It is asked at which pressure the band gap of HCl (I4mm) reaches 4.456 eV, within 0.040 eV. The question is answered by calculations with rev-vdW-DF2 in VASP 6.6.1. The settings open to calculation are restricted to 0, 1, 2, 3 and 4 GPa.

A first calculation is made at 0 GPa, giving 5.075 eV. The first run was made at the outermost setting available, and the value it gave lies above the target. Only settings on one side therefore remain, and the next run is made at 2 GPa, which gives 4.711 eV. If the last two runs are joined by a straight line, the target is reached at about 3.4 GPa. The nearest setting that can be used is 3 GPa, where the value is 4.482 eV. This is within the tolerance, and the search ends.